# Finding the biaxial strain in the (110) plane at which TaNbC2 (P4/mmm) reaches a target strain normal to the plane

We look for the biaxial strain in the (110) plane that brings the strain normal to the plane of TaNbC2 (P4/mmm) to 0.212 % (tolerance 0.050 %), using PBEsol in VASP 6.6.1. Runs are possible only at -1.5, -0.75, +0.75 and +1.5 %.

The first try uses +0.75 % and yields -0.247 %.

Because a crystal that is stretched in a plane usually gets thinner across it, a value that is too low calls for a step toward -1.5 %. That run yields 0.465 %.

The last two runs, joined by a straight line, point to about -0.70 %. The next run, at -0.75 %, the nearest available setting, gives 0.236 %.

That is within the tolerance. The search ends after three runs.